The question is which of 11 crystals that contain phosphorus has a longitudinal speed of sound of 6.06 km/s, within 0.09 km/s. The longitudinal speed of sound is calculated with PET-MAD-S 1.6 in UPET, one candidate at a time. The table below lists the candidates together with their mean nearest-neighbour distance, taken from earlier calculations.

| candidate | structure | mean nearest-neighbour distance (Å) |
|---|---|---|
| Al5In3P8 | P3m1 | 2.4119 |
| Ga3In2Sb4P | R3m | 2.6116 |
| Cd2Pb2Sb3P | C2 | 2.6863 |
| AlInSbP | Cm | 2.5071 |
| Al4As3P | P-43m | 2.4197 |
| InP | zinc blende | 2.5564 |
| AlIn5As4P2 | Pm | 2.5450 |
| Al7As6P | R3 | 2.4312 |
| Al2PN | Pmc2_1 | 2.0314 |
| AlIn5As5P | Pm | 2.5641 |
| GaIn6As5P2 | R3m | 2.5643 |

For crystals that contain phosphorus, earlier calculations indicate that the longitudinal speed of sound is mostly lower where the mean nearest-neighbour distance is larger. The search made use of this. A calculation for Ga3In2Sb4P, the first candidate, yields 3.89 km/s. The value being too low, the search turns to Al5In3P8, which has a smaller mean nearest-neighbour distance (2.4119 Å). Its calculated value is 6.17 km/s. A linear estimate from the two latest results places the target near a mean nearest-neighbour distance of 2.4215 Å. The nearest remaining crystal is Al4As3P (2.4197 Å), which yields 6.10 km/s. This crystal is therefore the one that was sought, and the search ended there.